Searching among films with (110) faces that contain selenium for a crystal with a chosen electron affinity

This search looks among 11 films with (110) faces that contain selenium for an electron affinity of 2.26 eV within 0.07 eV. Each candidate is calculated in turn with r2SCAN in VASP. Each candidate's mean nearest-neighbour distance, taken from earlier calculations, appears in the following table.

\begin{tabular}{lrrr}
\hline
candidate & crystal structure & film & mean nearest-neighbour distance (Å) \\
\hline
BeSe(110) & zinc blende & 5.4 Å & 2.18 \\
RhPSe(110) & P2\_13 & 8.2 Å & 2.29 \\
Pb2SeS(110) & P4/mmm & 12.0 Å & 2.77 \\
ZnCu2GeSe2S2(110) & Pmn2\_1 & 10.0 Å & 2.28 \\
GaAgSe2(110) & I-42d & 6.3 Å & 2.41 \\
Na2Se(110) & antifluorite & 19.3 Å & 2.90 \\
MgSe(110) & zinc blende & 12.6 Å & 2.53 \\
CaSe(110) & rock salt & 8.3 Å & 2.86 \\
SrMgSe2(110) & P4/mmm & 11.8 Å & 2.80 \\
PbSe(110) & rock salt & 13.2 Å & 2.88 \\
SrSe(110) & rock salt & 8.8 Å & 3.02 \\
\hline
\end{tabular}

For films with (110) faces that contain selenium, earlier results indicate that electron affinity mostly falls where mean nearest-neighbour distance is larger. The search uses this to pick candidates.

Starting with GaAgSe2(110), the calculation gives 4.04 eV.

Since the result is too high, SrSe(110) is chosen next for its larger mean nearest-neighbour distance of 3.02 Å, and it gives 1.91 eV.

Joining the last two results by a straight line gives a mean nearest-neighbour distance of about 2.92 Å. Na2Se(110), with 2.90 Å, is nearest among those left and yields 2.26 eV.

This crystal is the one that was looked for, and the search ends here.